## Finding the right biaxial strain in its plane for a chosen band gap in BiSbTe3 (single layer)

We want the biaxial strain in its plane at which BiSbTe3 (single layer) has a band gap of 0.481 eV, to within 0.020 eV, and we find it with PBEsol calculations in FLEUR. The choice is limited to the settings that can actually be calculated, namely 0, +1.5, +3 and +4.5 %.

We start at 0 % and get 0.748 eV.

The opening run sat at one end of the range of settings, and its value was too high. With only one direction left to explore, we move to +1.5 %, which produces 0.616 eV.

The last two runs, joined by a straight line, reach the target at roughly +3.0 %. So the next run is at +3 %, the nearest setting available, giving 0.494 eV.

This is close enough to the target of 0.481 eV, and the search stops.